## A search among crystals that contain oxygen for a given transverse speed of sound

Among 12 crystals that contain oxygen, one with a transverse speed of sound of 2.62 km/s (tolerance 0.10 km/s) is sought. Candidates are calculated one after the other with SevenNet-l3i5 in SevenNet. Earlier calculations provide the volume per atom for every candidate, as summarised below.

| candidate | volume per atom (Å³) |
|---|---|
| InPN2O (Cm) | 13.72 |
| Zr2HfNbO8 (Amm2) | 11.50 |
| ZrHfPb2O6 (R3m) | 14.96 |
| Mg2SiSnO6 (Cc) | 11.61 |
| AlIn2Cu3O6 (P-3m1) | 12.81 |
| HfSiGe2N4O2 (P1) | 15.12 |
| ZrGeO4 (P2_1/m) | 11.98 |
| Na2PbO2 (I4/mmm) | 16.32 |
| InCu3O2 (R-3m) | 15.48 |
| Ga2InBiO6 (P-3m1) | 12.90 |
| MgSc4ZnO8 (F-43m) | 12.22 |
| Mg4ZnO5 (I4/m) | 9.76 |

Among crystals that contain oxygen, a larger volume per atom has mostly gone together with a lower transverse speed of sound in earlier results. The search uses this as a guide.

A first calculation, for InCu3O2, yields 1.35 km/s. This is too low, so a crystal with a smaller volume per atom is next: AlIn2Cu3O6, whose volume per atom is 12.81 Å³. It gives 2.65 km/s. This crystal therefore meets the requirement, which completes the search.